Our target is a minimum direct gap of 2.613 eV for Si4SnC5 (R3m), with a tolerance of 0.004 eV. The setting we vary is the pressure, and each run uses PBE in CP2K. The workflow can run calculations only at 0, 3, 6, 9 and 12 GPa.

Our first setting is 6 GPa. The result is 2.570 eV.

Since the result is too low and a single point says nothing about the direction, we add a run at 0 GPa, which gives 2.613 eV.

The result is within the tolerance, which ends the search.